Carbon interstitials in crystals that contain silicon screened for a given defect formation energy

Sought is a crystal among 12 carbon interstitials in crystals that contain silicon whose defect formation energy is 3.546 eV (within 0.100 eV). Candidates are calculated one after the other with PBE, using the unnamed plane-wave code.

The maximum shift of a host atom of each candidate, known from earlier calculations, is listed in the table below.

```
candidate  crystal structure                            defect  max. shift of a host atom (Å)
TaSiC2                P6_3mc  C interstitial, cell of 33 atoms                            0.4
W2SiC               P6_3/mmc  C interstitial, cell of 33 atoms                            0.2
BaEuSi4                P-3m1  C interstitial, cell of 25 atoms                            0.7
TiSi                    Pnma  C interstitial, cell of 33 atoms                            0.2
V5Si3               P6_3/mcm  C interstitial, cell of 33 atoms                            0.1
VWMoSi6                 Fmm2  C interstitial, cell of 28 atoms                            0.3
ZrSi                    Pnma  C interstitial, cell of 33 atoms                            0.2
Ni4Si3Ge                  Pm  C interstitial, cell of 33 atoms                            0.2
Ru2SiGe                 P2_1  C interstitial, cell of 33 atoms                            0.4
SiC                   P6_3mc  C interstitial, cell of 33 atoms                            0.9
ZrTiSi4                 F222  C interstitial, cell of 37 atoms                            0.3
Si4GeSnC4                 Cm  C interstitial, cell of 31 atoms                            0.4
```

Earlier results for carbon interstitials in crystals that contain silicon show that those with a larger maximum shift of a host atom mostly have a higher defect formation energy. This was used to guide the choice of candidates. The C interstitial in W2SiC is calculated first, and its defect formation energy comes out as 0.725 eV. With the result below the target, the C interstitial in BaEuSi4 is calculated next, as its maximum shift of a host atom of 0.7 Å is larger. This yields 2.204 eV. The value lies below the target, and a candidate with a larger maximum shift of a host atom is taken: the C interstitial in SiC (0.9 Å), which gives 6.574 eV. Search outcome: no match. According to the guiding rule and the values computed so far, the wanted crystal should have a maximum shift of a host atom in the range 0.7 Å to 0.9 Å. No candidate left untested falls within this range. The closest value, 2.204 eV, was given by the C interstitial in BaEuSi4.